We look among 16 crystals of space group P3m1 for one whose maximum atomic spin moment is 1.44 μB, to within 0.20 μB. Each candidate is calculated separately with PBEsol in VASP 6.6.1.

Known volumes per atom of the candidates, from earlier calculations:

| candidate | volume per atom (Å³) |
|---|---|
| Mn3HgTe2S2 | 26.09 |
| Cr2SeS | 21.55 |
| ZrNb4CrN6 | 10.34 |
| TiNb3Co8 | 12.09 |
| InCoAu2 | 16.51 |
| Mn3Cu3BiSb2 | 18.36 |
| CoNiGe | 11.24 |
| GdInO3 | 13.11 |
| MnHgSe2 | 26.62 |
| Fe3CoPd2 | 12.52 |
| FeNiPBr | 14.26 |
| Ni2PCl | 14.70 |
| FeCoPd | 12.35 |
| VWN2 | 11.09 |
| CoCuMo2 | 13.35 |
| VAlC2 | 10.45 |

In earlier results for crystals of space group P3m1, volume per atom and maximum atomic spin moment mostly rise together: a larger volume per atom, a larger maximum atomic spin moment. That tells us where to look.

We start with TiNb3Co8, which gives 0.61 μB. Too low, so we go to a larger volume per atom: FeNiPBr (14.26 Å³), which gives 0.31 μB. That is further off, although the volume per atom of FeNiPBr pointed the other way. So the volume per atom is only a guide. The search continues. Since that is too low, we pick a crystal with a larger volume per atom, namely InCoAu2 at 16.51 Å³. It gives 1.50 μB. This crystal meets the condition, and the search ends here.